**Search for the strain along [1-100] under uniaxial stress that gives Zr2Hf3N5 (R-3m) the wanted transverse strain**

The aim is to find the strain along [1-100] under uniaxial stress at which Zr2Hf3N5 (R-3m) has a transverse strain of -0.249 % (within 0.060 %), using r2SCAN calculations carried out with VASP. Runs are restricted to -2, -1, +1 and +2 %.

A value of 0.574 % is obtained in the first run, at -2 %. So far the result is too high, and a crystal that is stretched in one direction usually shrinks across it. The search therefore moves to -1 %, where the value is 0.291 %. The linear estimate based on the last two runs is about +0.9 %. Running at the nearest available setting, +1 %, yields -0.283 %. That is close enough to -0.249 %, and the search concludes after three runs.